Finding the share of Nb replaced by V that gives TaNb3P4 (Cm) a chosen formation energy

Here the formation energy of TaNb3P4 (Cm) should come out at -0.824 eV/atom, within 0.003 eV/atom. The unknown is the share of Nb replaced by V. We search for it with SevenNet-l3i5 runs in SevenNet 0.13.0. Runs are only possible at 0, 33.3, 66.7 and 100 %.

Run one, at 33.3 %, returns -0.922 eV/atom. This falls short of the target. One result alone does not show the direction, so the next run is at 100 %. It returns -0.825 eV/atom. This meets the target of -0.824 eV/atom. We stop here.